This section concerns the share of Se replaced by S needed for the density of SbSeI (Pnma) to reach 5.32 g/cm³, within a tolerance of 0.02 g/cm³. I ran PBE+D3 calculations in SIESTA 5.4.2 at successive settings. Calculations can be carried out only at the following settings: 0, 25, 50, 75 and 100 %.

The initial calculation at 0 % resulted in 5.56 g/cm³.

Starting from an extreme setting gave a value that was too high. With every remaining setting on one side, 50 % was tried next, and the result was 5.32 g/cm³.

The result agrees with the target within the tolerance, and the search was complete after two runs.